Calculations with r2SCAN in the unnamed plane-wave code determine the pressure at which the minimum direct gap of Ba2ZrSnO6 (Fm-3m) comes to 5.172 eV, within 0.020 eV. The choice of setting is restricted to 0, 1.5, 3 and 4.5 GPa.

Starting at 0 GPa gives 4.837 eV.
Since the first run, at an extreme setting, came out too low, only the settings on one side remain. Setting 3 GPa follows and gives 5.058 eV.
The last two runs, joined by a straight line, reach the target at about 4.5 GPa. The run at 4.5 GPa, the nearest setting, yields 5.163 eV.
This meets the target within the tolerance, and no further runs are needed.